**Pressure as a route to a target lattice parameter c in La2HfPbO6 (R-3)**

For La2HfPbO6 (R-3), the aim is a lattice parameter c of 14.378 Å, within 0.030 Å, and the pressure needed for it is sought through calculations with PBEsol in the unnamed plane-wave code. Runs could be performed at 0, 1.5, 3 and 6 GPa and at no other settings.

A first calculation at 1.5 GPa gives 14.505 Å.
The value so far was too high. Since pressure usually shortens the lattice parameters, the next run moved to 6 GPa, which gave 14.097 Å.
Drawing a straight line through the last two results puts the target near 2.9 GPa, so the next run is at 3 GPa, the closest setting available. It gives 14.363 Å.
That result is within the tolerance, and no further runs were needed.